Setting the density of Cu3Au5Sn8 (P2/m) through the strain along [001] under uniaxial stress

Here is the question. At which strain along [001] under uniaxial stress does the density of Cu3Au5Sn8 (P2/m) reach 10.393 g/cm³, within 0.006 g/cm³? We answer it with PET-MAD-S 1.6 calculations in UPET 0.3.1. The catch is that runs exist for -1, 0, +1 and +2 % and for nothing in between.

Start with 0 %. The value comes out at 10.352 g/cm³.

Right now we are too low. From physics, stretching a crystal usually lowers its density. So the next run should use -1 %. That run gives 10.394 g/cm³. This is close enough to 10.393 g/cm³. We are done, after two runs.